This entry searches for the share of Pt replaced by Pd at which Pt (fcc) has a bulk modulus of 225.8 GPa, within 4.0 GPa. All runs use WC in SIESTA. Runs are available only at 0, 25, 50, 75 and 100 %.

The search starts at 50 %. The result is 252.6 GPa.

Too high. A second run at 75 % shows which way to go. It gives 227.3 GPa.

This is within the tolerance. The search ends.